The Fermi velocity of AuPdSn2 (P-3m1) should come to 8.940 ×10⁵ m/s, within 0.020 ×10⁵ m/s. I searched for the strain along [0001] under uniaxial stress that does this, using PBE in VASP. The calculations can only be done at -1.5, -0.75, 0, +0.75 and +1.5 %, so those are the values to pick from.

The starting point was +0.75 %, which gave 9.015 ×10⁵ m/s. That is too high. One run doesn't tell which way to go, so I ran a second one at +1.5 %. It gave 9.036 ×10⁵ m/s. A straight line through the last two runs reaches the target at about -1.93 %. The nearest available setting is -1.5 %. It gave 8.557 ×10⁵ m/s. The target sits between what -1.5 % and +0.75 % gave. A run at 0 %, between them, gave 8.943 ×10⁵ m/s. This lies within the tolerance of the target. The search took four runs.